Among 10 crystals of space group I-4m2 that contain phosphorus, we look for a longitudinal speed of sound of 6.10 km/s, within 0.10 km/s. Calculations with PET-OMat-S in UPET 0.3.1 handle one candidate at a time.

The following table lists the known mean atomic mass of each candidate:

| candidate | mean atomic mass (u) |
|---|---|
| CeFeCoP2 | 63.4 |
| AlGa2SbP2 | 58.4 |
| LaEuP2O8 | 40.1 |
| B3PN2 | 15.2 |
| AlIn2Sb2P | 88.5 |
| GaIn2P3 | 65.4 |
| Ga2InBi2P | 117.2 |
| Al2Ga2InP5 | 46.3 |
| AlGa2PN2 | 37.6 |
| Ga2BAsP2 | 47.9 |

Earlier results for crystals of space group I-4m2 that contain phosphorus show a pattern. Those with a higher mean atomic mass mostly have a lower longitudinal speed of sound. That helps steer the search.

We start with CeFeCoP2. The calculation gives 5.13 km/s. The result is too low. The next pick is Ga2BAsP2, with a lower mean atomic mass of 47.9 u. It returns 6.11 km/s. This crystal is the one the search was looking for.